Among 10 crystals of space group Cm, one is sought whose minimum direct gap lies within 0.05 eV of 1.27 eV. Each candidate is calculated in turn with HSE06+D3(BJ) in VASP. The structures used here come from an earlier relaxation carried out with r2SCAN.

Already available for all candidates is the mean atomic mass, tabulated below.

| candidate | mean atomic mass (u) |
|---|---|
| Ga2InAsP2 | 65 |
| Ga2InSb2As | 95 |
| Ga2In4As3P3 | 76 |
| Mg5Zn3Se4S4 | 48 |
| Zn3Hg5Se4S4 | 103 |
| Ga5InSb5As | 96 |
| Al5InSb5As | 78 |
| Zn3Cd5Se4S4 | 75 |
| Al2InSb2As | 81 |
| Ga4Sb3As | 90 |

Among crystals of space group Cm, earlier calculations indicate that a higher mean atomic mass usually goes with a smaller minimum direct gap, and the search is guided accordingly.

Ga5InSb5As is calculated first, giving a minimum direct gap of 0.55 eV.

Below target. Next: Al2InSb2As, lower mean atomic mass (81 u). Result: 1.29 eV.

That identifies the crystal in question, and the search stops here.